Calculations with OFR2 in VASP determine the biaxial strain in the (001) plane that brings the minimum direct gap of GePb5O8 (P-1) to 2.38 eV within 0.01 eV. Prior structure relaxation: r2SCAN+rVV10. The available settings are limited to -2, -1, 0, +1 and +2 %.

First run at 0 % gives 2.44 eV. Too high, direction unknown from one run. Second run at +1 % gives 2.38 eV. That matches 2.38 eV within tolerance, and the search stops here, after two runs.